For GaAlP2 (P-4m2) I look for the share of P replaced by As that brings the lattice parameter a to 4.01 Å within 0.01 Å. The runs are PBE calculations done in the unnamed code. Only the settings 0, 25, 50, 75 and 100 % are open to calculation.

At 25 % the result is 3.94 Å. This lies too low, but from one point I cannot tell which way the setting should move. A second run at 0 % gives 3.90 Å. A linear estimate from the last two runs puts the target near 69 %. I run at 75 %, the closest available setting, and get 4.02 Å. The result falls inside the tolerance, and I stop the search at this point.

I list all runs described above in the order in which I made them.

| share replaced (%) | a (Å) |
|---|---|
| 25 | 3.94 |
| 0 | 3.90 |
| 75 | 4.02 |